The strain along [100] under uniaxial stress at which the band gap of La2MnSnO6 (C2/m) reaches 0.43 eV, within 0.01 eV, was sought by calculations at the PBEsol level with Quantum ESPRESSO. For this search, computations are limited to the settings -2, -1, 0, +1 and +2 %.

Initially, -2 % was used, and 0.66 eV was obtained. A value above the target was obtained in the first run, which used a setting at one end of the range. The search is therefore continued on the one remaining side, with -1 %. The result is 0.60 eV. Drawing a straight line through the last two points yields about +1.8 % for the target. The next run was therefore performed at +2 %, giving 0.43 eV. The tolerance is met, and the search is concluded with three runs in total.